## Mean nearest-neighbour distance of LuAlNiRe (F-43m) tuned by biaxial strain in the (001) plane

Goal: a mean nearest-neighbour distance of 2.7253 Å (within 0.0020 Å) for LuAlNiRe (F-43m), to be reached by adjusting the biaxial strain in the (001) plane. All runs used PBEsol in VASP. Runs were possible only at 0, +1.2, +2.4 and +3.6 %.

The series began at 0 %, with a result of 2.7153 Å.

The value so far was too low. Since stretching a crystal usually moves its atoms apart, the next run used +2.4 %, on the side this pointed to, and gave 2.7347 Å.

A linear estimate placed the target at about +1.2 %. The run was made at +1.2 % instead, as the nearest possible setting, and gave 2.7241 Å.

This result was close enough to the target of 2.7253 Å, within the tolerance, and the search was finished.

All runs described above are listed below in the order they were made.

| strain (%) | mean nearest-neighbour distance (Å) |
|---|---|
| 0 | 2.7153 |
| 2.4 | 2.7347 |
| 1.2 | 2.7241 |